We look for the thickness of a film with (0001) faces at which the mean nearest-neighbour distance of Li3Sb (P6_3/mmc) reaches 2.658 Å, within 0.003 Å, and answer this with PBE calculations in Quantum ESPRESSO. We restrict the search to 4.2, 8.3, 12.5 and 16.7 Å, since the setup allows runs at these settings only.

The first run, at 4.2 Å, gives 2.612 Å. Because the first run starts at the end of the available range and falls short of the target, the search continues only on the remaining side. Setting 8.3 Å follows and yields 2.660 Å. This is within the tolerance, so the search ends.